At which thickness of a film with (10-10) faces does the density of states near the Fermi level of MnNiTe2 (P-3m1) reach 0.539 states/eV per atom, within 0.008 states/eV per atom? We answer this with a series of PBEsol calculations in Quantum ESPRESSO. Because the runs could be performed only at 3.5, 6.9, 10.4 and 13.9 Å, the search for the wanted value is restricted to these settings.

We begin at 6.9 Å, which yields 0.618 states/eV per atom. Since the value is too high and one point gives no direction, we try 13.9 Å next, which yields 0.542 states/eV per atom. That is close enough to the target of 0.539 states/eV per atom, and the search is complete after two runs.